# Finding the biaxial strain in the (100) plane that gives BaSrTiSnO6 (Pmmm) the wanted density

We seek the biaxial strain in the (100) plane at which BaSrTiSnO6 (Pmmm) attains a density of 6.10 g/cm³ to within 0.02 g/cm³, determining it through PET-MAD-S 1.6 calculations in UPET. In practice this question can only be addressed at -1.2, 0, +1.2 and +2.4 %, since these are the only settings at which runs are possible.

The search begins at 0 %, where the result is 6.20 g/cm³.

The result so far was too high, and since stretching a crystal usually lowers its density, the next run used +1.2 %, which gave 6.10 g/cm³. As this result falls within the tolerance around the target of 6.10 g/cm³, the search stopped at this point.